Calculations with PW91 in SIESTA are used to find a biaxial strain in the (001) plane for MgZn3O4 (Cm). At that setting, the effective hole mass should equal 0.620 mₑ within 0.006 mₑ. Calculations are available only at the following settings: 0, +1.5, +3 and +4.5 %.

The search starts at 0 %, which gives 0.691 mₑ. The value from the first run is too high. That run used the outermost setting, so nothing lies further in that direction. We therefore turn to +3 %, and obtain 0.599 mₑ. The target lies between the results at 0 % and +3 %. The next run is therefore at +1.5 %, between the two. It gives 0.619 mₑ. This meets the target. At +1.5 %, the value is 0.619 mₑ, close enough to 0.620 mₑ. The search took three runs.